### Tuning the mean nearest-neighbour distance of ZnS (wurtzite) by biaxial strain in the (0001) plane

This study addressed the biaxial strain in the (0001) plane required for a mean nearest-neighbour distance of 2.297 Å in ZnS (wurtzite), within 0.002 Å. The mean nearest-neighbour distance was calculated with r2SCAN using VASP. Only the settings -3, -2, -1 and 0 % were available for the calculations.

A first calculation was performed at 0 % and yielded 2.333 Å. The value obtained so far was too high. Since stretching a crystal usually moves its atoms apart, the search moved to -2 %, which gave 2.309 Å. A linear estimate based on the last two runs gave about -3.0 %, and the next calculation was made at the nearest setting, -3 %. It gave 2.298 Å. This value fell within the tolerance, so the search was concluded after three runs.